# Screening crystals of space group Pm by volume per atom

Our goal is a volume per atom of 16.64 Å³, within 0.50 Å³, among 8 crystals of space group Pm. We run optB88-vdW in SIESTA 5.4.2 on one candidate at a time. The following table gives the known mean atomic mass for each candidate.

```
candidate   mean atomic mass (u)
Si3Ge3N8                      30
Si3Pb3N8                      58
Re4Se3S5                      95
KLaHfTiO6                     50
V2W2Te7Se                    120
Hf2GeN4                       69
GaInAsP                       73
NiPd3Si3Ge                    67
```

Earlier results for crystals of space group Pm show that those with a higher mean atomic mass mostly have a larger volume per atom. We use this to guide the choice. We start with Si3Pb3N8, which gives 14.21 Å³. Too low. We pick GaInAsP, whose mean atomic mass is higher at 73 u, and obtain 25.32 Å³. A straight line through the last two results puts the target at a mean atomic mass of about 61 u. Among the remaining candidates, NiPd3Si3Ge comes nearest (67 u), and it gives 15.02 Å³. Drawing a straight line through the last two points, we expect the target near a mean atomic mass of 68 u. We pick Hf2GeN4 (69 u), the nearest remaining, and get 15.48 Å³. After four runs, the search ends without a match. Going by the results so far and the rule we used to choose candidates, the crystal we want should have a mean atomic mass between 69 u and 73 u, but none of the untried candidates falls in that range. The closest result was the one for Hf2GeN4, at 15.48 Å³.